Selection of crystals that contain germanium by longitudinal speed of sound

Which of 14 crystals that contain germanium has a longitudinal speed of sound of 4.552 km/s, within a tolerance of 0.200 km/s? To answer this, the longitudinal speed of sound is computed for each candidate in turn with r2SCAN in the unnamed plane-wave code. The table below lists the mean nearest-neighbour distance of every candidate, taken from earlier calculations.

| candidate | structure | mean nearest-neighbour distance (Å) |
|---|---|---|
| GeSe | rock salt | 2.8096 |
| PtGe2 | Pnnm | 2.5048 |
| SiGe | wurtzite | 2.3964 |
| Si2Ge3C | I-4m2 | 2.2382 |
| Si7Ge3SnC5 | Cm | 2.0267 |
| Si5Ge6Sn | C2 | 2.4153 |
| GeSnPb2Se4 | P4/mmm | 3.0133 |
| LiAuGe | P6_3/mmc | 2.6815 |
| GePb4Te5 | R-3m | 3.1941 |
| KGeSb | P6_3mc | 2.9709 |
| Ti2Pt2SiGe | P-4m2 | 2.5499 |
| PdPtGe | I-4m2 | 2.5282 |
| CaGeO3 | cubic perovskite | 2.0210 |
| Ge2CO6 | C2 | 1.5403 |

For crystals that contain germanium, the longitudinal speed of sound has been found in most cases to decrease as the mean nearest-neighbour distance increases, which informs the selection of the next candidate.

The first calculation concerns GeSnPb2Se4 and yields a longitudinal speed of sound of 3.722 km/s. This result is too low, so a crystal with a smaller mean nearest-neighbour distance is taken next: GeSe, whose mean nearest-neighbour distance is 2.8096 Å. It gives 4.739 km/s. The result matches the target of 4.552 km/s, so this crystal is the one sought, found after two runs.